**Shear strain between [001] and [010] as a route to a target mean nearest-neighbour distance in Fe2Co3Ni2Pd (Pmm2)**

At which shear strain between [001] and [010] does the mean nearest-neighbour distance of Fe2Co3Ni2Pd (Pmm2) reach 2.496 Å, within 0.001 Å? Calculations with PBE in VASP answer this. The search is limited to the settings 0, +1.2, +2.4 and +3.6 %, since runs are possible there and nowhere else.

At 0 %, the first value is 2.500 Å. The first run used a setting at one end of the range, and its result was too high. Only settings on one side of it remain. The next run uses +1.2 % and gives 2.496 Å. This is within the tolerance. The search is complete.